The task is to find, among 12 crystals of space group P-4m2, a crystal with a degree of spin polarisation near the Fermi level of 44 % within 2 %. We calculate one candidate after another with r2SCAN, using VASP 6.6.1. For the geometry, we rely on a prior relaxation with PBEsol.

For every candidate, the mean atomic mass is already known. The table shows these values.

```
candidate   mean atomic mass (u)
KVCuN2                     36.32
NaVCuN2                    33.10
Fe3Co2Ni3                  57.69
RbVCuN2                    45.59
MnCo4Ni3                   58.34
Co3Pd3PtW                 109.37
MnFe3CoPd3                 75.08
CsVCuN2                    55.08
TiWO4                      49.28
CdCoO2                     50.84
RbCrCuN2                   45.80
MnFeCo2Ni4                 57.93
```

Among crystals of space group P-4m2, a higher mean atomic mass mostly goes with a lower degree of spin polarisation near the Fermi level, according to earlier results. This guides which candidate I pick next.

The first candidate is MnFeCo2Ni4, and its degree of spin polarisation near the Fermi level is 57 %.

Since the last value is too high, the next candidate is MnFe3CoPd3, with a higher mean atomic mass of 75.08 u. We obtain 50 %.

Because the result is too high, we move to a higher mean atomic mass and choose Co3Pd3PtW (109.37 u). Its result is 44 %.

The search stops here, after three runs, because this crystal meets the target closely enough.